# Biaxial strain in the (0001) plane as a handle on the minimum direct gap of Al2O3 (R3m)

At which biaxial strain in the (0001) plane does the minimum direct gap of Al2O3 (R3m) reach 4.95 eV, to within 0.02 eV? We answer this with r2SCAN calculations in VASP 6.6.1. The set of possible settings is limited to -0.75, 0, +0.75 and +1.5 %.

The search begins with a run at 0 %, which gives 5.08 eV. The result lies too high. A single run shows no direction, so we add one at +1.5 %, giving 4.79 eV. A straight line through the two latest results hits the target at about +0.67 %. The closest setting is +0.75 %, with a result of 4.94 eV. This meets the target of 4.95 eV within the tolerance, so no further runs are needed. In total the search took three runs.